Finding the biaxial strain in the (001) plane that gives VGa (Cmcm) a chosen strain normal to the plane

At which biaxial strain in the (001) plane does the strain normal to the plane of VGa (Cmcm) come to -1.06 %, within 0.20 %? Calculations with PBEsol in the unnamed code answer this. Runs are available only at the following settings: -1.5, -0.75, +0.75 and +1.5 %.

At +0.75 %, the starting point, the result is -0.75 %. So far the result is too high. It is known that a crystal that is stretched in a plane usually gets thinner across it, which points the search toward +1.5 %. That run gives -1.54 %. No setting meets the tolerance. The target of -1.06 % lies between the results for +0.75 % and +1.5 %, but neither is close enough. The closest is +0.75 %, with -0.75 %. A straight line between the two results reaches -1.06 % at about +1.04 %.